The question was which of these 8 crystals of space group I4/mmm that contain oxygen has a shear modulus of 40.62 GPa, give or take 1.00 GPa. I ran the candidates one by one with r2SCAN in the unnamed code. Earlier calculations give the formation energy for each candidate:

\begin{tabular}{lr}
\hline
candidate & formation energy (eV/atom) \\
\hline
Ba8As4H2O & -1.40 \\
Ba8Sb4H2O & -1.42 \\
Ba2Fe2Se2Cl2O & -1.72 \\
Ba3Zr2O7 & -3.48 \\
SrO2 & -2.09 \\
Ba2Fe2Se2OF2 & -2.30 \\
Ba2Fe2H2Se2O & -1.12 \\
LiAgO & -1.12 \\
\hline
\end{tabular}

Among crystals of space group I4/mmm that contain oxygen, a higher formation energy mostly goes with a lower shear modulus. That guides the choice here.

The first run was for Ba8As4H2O. It gave a shear modulus of 20.28 GPa.

That is too low, so I picked a crystal with a lower formation energy: Ba2Fe2Se2OF2, at -2.30 eV/atom. It gave 35.92 GPa.

Too low. Next was Ba3Zr2O7, with a lower formation energy of -3.48 eV/atom. The result was 70.50 GPa.

The search came up empty after three runs. For a target of 40.62 GPa, the results and the search rule say the formation energy should lie between -3.48 eV/atom and -2.30 eV/atom. No untried candidate does. Ba2Fe2Se2OF2 was the closest, at 35.92 GPa.